# A crystal with the target elastic constant C11 among crystals that contain aluminium

This entry records a search among 9 crystals that contain aluminium for an elastic constant C11 of 76.92 GPa, within 7.00 GPa. I run revPBE in GPAW for one candidate at a time.

Earlier calculations give the following volume per atom for the candidates:

```
candidate          volume per atom (Å³)
AlFe2Mo (Heusler)                12.718
InAlSb2 (P-4m2)                  33.576
VAlFe2 (Heusler)                 11.872
AlN (zinc blende)                10.888
Al2SbAs (P-4m2)                  27.168
GaAlAs2 (P3m1)                   24.220
AlSb (wurtzite)                  30.644
Al2SbAs (P3m1)                   27.217
GaAlP2 (P3m1)                    21.456
```

For crystals that contain aluminium, earlier results suggest that the elastic constant C11 is mostly lower when the volume per atom is larger. I pick the next candidate with this in mind.

I start with AlSb, which gives 88.77 GPa.

Too high, so I move to a larger volume per atom and pick InAlSb2 (33.576 Å³). The result is 77.46 GPa.

This crystal meets the target within the tolerance, and I stopped after two runs.